To determine the thickness of a film with (100) faces at which IrO2 (rutile) attains a density of states near the Fermi level of 0.710 states/eV per atom, within 0.002 states/eV per atom, a series of PBEsol calculations was carried out in VASP. Calculations are available only at 4.5, 9, 13.5 and 17.9 Å, so the search is confined to these settings.

The first calculation, at 4.5 Å, gives 0.923 states/eV per atom. With the first run placed at one end of the range of settings and its result too high, the remaining candidates all lay on one side, and the following run, at 13.5 Å, gave 0.709 states/eV per atom. This is close enough to the target of 0.710 states/eV per atom, and the search ended after two runs.